Biaxial strain in the (001) plane needed for a chosen volume per atom in Mg3BN3 (P4/mmm)

For Mg3BN3 (P4/mmm), we look for the biaxial strain in the (001) plane that brings the volume per atom to 10.75 Å³, to within 0.03 Å³, using rVV10 calculations in VASP 6.6.1. The available settings are limited to -3, -2, -1 and 0 %.

We start at 0 %, which gives 10.91 Å³. So far the result is too high, and stretching a crystal usually gives it more volume. That points to -2 %, and the run there gives 10.56 Å³. Drawing a straight line through the last two results puts the target near -0.9 %. We run the nearest available setting, -1 %, and get 10.73 Å³. That is within tolerance of the target, so the search stops here after three runs.